Target ionisation energy in films with (100) faces that contain oxygen

The search looks among 9 films with (100) faces that contain oxygen for one with an ionisation energy of 7.78 eV ± 0.07 eV. Candidates are calculated one by one with PBEsol in SIESTA. Earlier calculations already provide the mean nearest-neighbour distance for each candidate. These values are:

```
candidate    crystal structure                    film  mean nearest-neighbour distance (Å)
HfTiO4(100)                  –  12 Å, O at the surface                               1.8969
TiO2(100)             P4_2/mnm                   4.6 Å                               1.8183
ZrO2(100)             P4_2/mnm                  12.3 Å                               2.0337
KIO3(100)               P2_1/m                   8.3 Å                               2.0418
ZrHfO4(100)              I-4m2                   4.0 Å                               1.9943
HfO2(100)             I4_1/amd                   4.0 Å                               1.9649
SiO2(100)               rutile                   8.5 Å                               1.7433
Ga2O3(100)                C2/m                  11.9 Å                               1.8782
YClO(100)               P4/nmm                   7.8 Å                               2.3845
```

Among films with (100) faces that contain oxygen, a larger mean nearest-neighbour distance has mostly gone with a lower ionisation energy in earlier results, and the search uses this as a guide. Candidate 1, Ga2O3(100), yields 7.06 eV. To bring the value up, SiO2(100) is chosen for its smaller mean nearest-neighbour distance of 1.7433 Å. It yields 8.63 eV. Joining the last two results by a straight line gives a mean nearest-neighbour distance of roughly 1.8163 Å. Among those left, TiO2(100) is nearest at 1.8183 Å. It yields 7.89 eV. No untried candidate has a mean nearest-neighbour distance between 1.8183 Å and 1.8782 Å, the range that the results and the search rule point to. The search therefore ends without a result after three runs. The closest computed value was TiO2(100)'s, 7.89 eV.